The aim is a crystal with a Debye temperature of 408.48 K, within 20.00 K, chosen from 14 crystals of three elements. Candidates are calculated one by one with PBEsol in the unnamed code.

The table below lists the volume per atom of every candidate, taken from earlier calculations.

<table>
<tr><th>candidate</th><th>volume per atom (Å³)</th></tr>
<tr><td>ScVN2 (R-3m)</td><td>9.6</td></tr>
<tr><td>Ag2GeO3 (Pmmn)</td><td>13.5</td></tr>
<tr><td>TaGaO4 (C2/m)</td><td>12.5</td></tr>
<tr><td>WSiC2 (R3m)</td><td>11.5</td></tr>
<tr><td>MoSiAs (P4/nmm)</td><td>15.1</td></tr>
<tr><td>LiTiO2 (R-3m)</td><td>8.8</td></tr>
<tr><td>CaBeO4 (P2_1/c)</td><td>9.3</td></tr>
<tr><td>AlCu2W (P4/mmm)</td><td>13.0</td></tr>
<tr><td>LiSc2Co (Heusler)</td><td>16.0</td></tr>
<tr><td>Al5Co4Ru (P4/mmm)</td><td>11.7</td></tr>
<tr><td>ThAsTe (P4/nmm)</td><td>26.4</td></tr>
<tr><td>GaInP2 (P3m1)</td><td>22.7</td></tr>
<tr><td>TaWMo4 (Cmmm)</td><td>15.7</td></tr>
<tr><td>ZrGe3O8 (Cmmm)</td><td>10.3</td></tr>
</table>

Earlier results for crystals of three elements show that those with a larger volume per atom mostly have a lower Debye temperature. I use this to guide my choice. Starting with ZrGe3O8, I get 672.55 K. Too high, then. I move to LiSc2Co, whose volume per atom is larger at 16.0 Å³, and get 349.02 K. From a linear estimate based on the last two results, the target should lie near a volume per atom of 15.0 Å³. The closest remaining candidate is MoSiAs (15.1 Å³). It gives 470.95 K. The result is too high. The next candidate should have a larger volume per atom, so I take TaWMo4, with 15.7 Å³, and obtain 409.47 K. This is near enough to 408.48 K, and I take this crystal as the one sought.